### Finding the share of Nb replaced by Ta that gives Hf4Nb3C7 (C2/m) the wanted density

Question: at which share of Nb replaced by Ta does Hf4Nb3C7 (C2/m) reach a density of 12.8 g/cm³, to within 0.1 g/cm³? The answer comes from PBEsol calculations run in VASP 6.6.1. Runs exist for 0, 33.3, 66.7 and 100 % and for no other settings.

A first calculation at 0 % comes out at 11.0 g/cm³. At the end of the range, the first run gave a value that is too low. That leaves settings on one side only. Next is 33.3 %, which gives 11.9 g/cm³. A linear estimate from the last two runs points to about 67 %. We use 66.7 %, the closest setting available, and get 12.8 g/cm³. It is within the tolerance, so the search is done after three runs.